# Selecting a candidate by gap between filled and empty levels from gold-doped crystals that contain nitrogen

Using the unnamed code with r2SCAN, 8 gold-doped crystals that contain nitrogen are screened one at a time for a gap between filled and empty levels of 0.332 eV, within 0.020 eV.

Below are the candidates with their change in volume per atom, obtained in earlier calculations.

```
candidate  crystal structure                      defect  change in volume (%)
MgCN2               P6_3/mmc  Au-doped, cell of 72 atoms                  1.21
Si2N2O                Cmc2_1  Au-doped, cell of 40 atoms                  1.37
ZnGeN2                Pna2_1  Au-doped, cell of 32 atoms                  2.03
GaN                 wurtzite  Au-doped, cell of 36 atoms                  1.96
Ge3N4                 P6_3/m  Au-doped, cell of 42 atoms                  0.44
Hf3N4                  I-43d  Au-doped, cell of 28 atoms                  1.66
Si3N4                 P6_3/m  Au-doped, cell of 42 atoms                  1.94
Mg2InSbN4             Pmn2_1  Au-doped, cell of 32 atoms                  1.51
```

Within gold-doped crystals that contain nitrogen, the change in volume per atom and the gap between filled and empty levels have tended to move in opposite directions: those with a larger change in volume per atom mostly have a smaller gap between filled and empty levels. This informs the choice.

Run 1: Au-doped Hf3N4, with 0.000 eV. Since the result falls short, Au-doped MgCN2 is chosen for its smaller change in volume per atom of 1.21 %. Result: 0.597 eV. A straight line through the last two results puts the target at a change in volume per atom of about 1.41 %. Of the remaining candidates, Au-doped Si2N2O comes nearest (1.37 %), and it gives 0.762 eV. Au-doped Si2N2O goes against the rule of thumb, showing that change in volume per atom does not fully determine the result. Further candidates follow. Next, Au-doped Mg2InSbN4, picked for its larger change in volume per atom of 1.51 % because the last value was too high. It returns 0.319 eV. Since this crystal fits, the search stops after four runs.